Search over the biaxial strain in the (001) plane for a target density of Ba2TaFeO6 (P4/mmm)

The aim of this part was to find the biaxial strain in the (001) plane at which the density of Ba2TaFeO6 (P4/mmm) reached 7.216 g/cm³, within 0.020 g/cm³. To answer this, calculations were run with PBE in VASP. For this question, the available settings were -1.5, 0, +1.5 and +3 %, and each run used one of these values.

The first setting tried was +3 %, and the result was 7.116 g/cm³. At this point the value was too low. From physics, stretching a crystal usually lowers its density. Following this, +1.5 % was run next and gave 7.224 g/cm³.

This met the target of 7.216 g/cm³ within the tolerance, so the search was complete. From an interpolation between the runs, exactly 7.216 g/cm³ would be reached at about +1.61 %.